## Screening crystals that contain cobalt for a target formation energy

Which of 12 crystals that contain cobalt has a formation energy of −2.58 eV/atom within 0.03 eV/atom? Candidates calculated in turn with PBE using VASP 6.6.1.

Earlier calculations give the following mean nearest-neighbour distance for the candidates.

\begin{tabular}{lrr}
\hline
candidate & structure & mean nearest-neighbour distance (Å) \\
\hline
Fe2CoPd & Cmmm & 2.6064 \\
LiCo6P4 & P-6m2 & 2.2587 \\
Zn2CoAu & P4/mmm & 2.5846 \\
CoRu2Si6 & P-3m1 & 2.3653 \\
In6CoCu2Au3 & P2/m & 2.7322 \\
Ce2CoO4 & I4/mmm & 2.0938 \\
CoPd3Si8 & R-3m & 2.4129 \\
AlCoCu & Pm & 2.3996 \\
Fe3Co2 & C2/m & 2.4508 \\
CoCu5Sn6 & R-3 & 2.5743 \\
CoCu2 & CdI2 type & 2.5176 \\
Hf2CoPd2Si4 & Imm2 & 2.4418 \\
\hline
\end{tabular}

Earlier results for crystals that contain cobalt show that a larger mean nearest-neighbour distance mostly goes with a higher formation energy. This guides the choice of candidates here.

The first candidate, Fe3Co2, gives −0.04 eV/atom.

Too high, so the search moves to a smaller mean nearest-neighbour distance. Ce2CoO4, with 2.0938 Å, gives −2.56 eV/atom.

This is the crystal sought. Search closed.